**A target minimum direct gap among crystals of space group C2 that contain sulfur**

The task: find one of 14 crystals of space group C2 that contain sulfur whose minimum direct gap is 1.84 eV, within 0.10 eV. We calculate candidates one by one with PBEsol in GPAW 26.7.0. Earlier work gives us the formation energy for all candidates. The table collects them.

| candidate | formation energy (eV/atom) |
|---|---|
| Zn2Cu4SiGeS8 | -0.546 |
| ZnGa2Se2S2 | -0.681 |
| In2Au2S3O3 | -0.518 |
| ScAlCdTe2S2 | -0.844 |
| Na4SiCS6 | -0.700 |
| HfSn3Se2S6 | -0.650 |
| SiGeSn2Se4S4 | -0.361 |
| K6HS2Cl | -0.947 |
| Nb2ZnCdS7 | -0.632 |
| PtSn3Se2S6 | -0.437 |
| Li4SiCS6 | -0.715 |
| Cs2AlGaS4 | -1.218 |
| Na6HS2Cl | -0.916 |
| Li6HS2Cl | -1.114 |

The choice follows a trend from earlier results for crystals of space group C2 that contain sulfur: a higher formation energy mostly comes with a smaller minimum direct gap.

1. First we calculate PtSn3Se2S6. We get 0.81 eV.
2. We need a higher value, so we move to a lower formation energy. Na4SiCS6 has -0.700 eV/atom and gives 1.68 eV.
3. The last two results give a linear estimate: a formation energy of about -0.748 eV/atom. We take Li4SiCS6, at -0.715 eV/atom, as the nearest remaining candidate. It gives 1.49 eV.
4. Li4SiCS6 breaks the rule of thumb. Its result moves away from the target. The formation energy alone does not decide. We continue. We need a higher value, so we move to a lower formation energy. Na6HS2Cl has -0.916 eV/atom and gives 2.65 eV.
5. A straight line through the last two results puts the target at a formation energy of about -0.776 eV/atom. ScAlCdTe2S2 comes nearest among those left, with -0.844 eV/atom. It gives 1.86 eV.

This crystal meets the target. No further calculation is needed.